**Biaxial strain in the (0001) plane as a means to set the volume per atom of Y2Sc2AlN5 (R3m)**

Using VASP with PBEsol, we search for the biaxial strain in the (0001) plane that brings the volume per atom of Y2Sc2AlN5 (R3m) to 12.243 Å³ within 0.020 Å³. Calculations are available only at 0, +0.75, +1.5 and +2.25 %.

We begin at 0 % and obtain 11.842 Å³. The result so far is too low. Given that stretching a crystal usually gives it more volume, +0.75 % is run next and yields 11.978 Å³. A linear estimate from the last two runs points to about +2.21 %. We run the nearest setting, +2.25 %, and obtain 12.248 Å³. With this result within tolerance, the search for 12.243 Å³ ends.

Below, each run is listed in the order in which it was made.

| strain (%) | volume per atom (Å³) |
|---|---|
| 0 | 11.842 |
| 0.75 | 11.978 |
| 2.25 | 12.248 |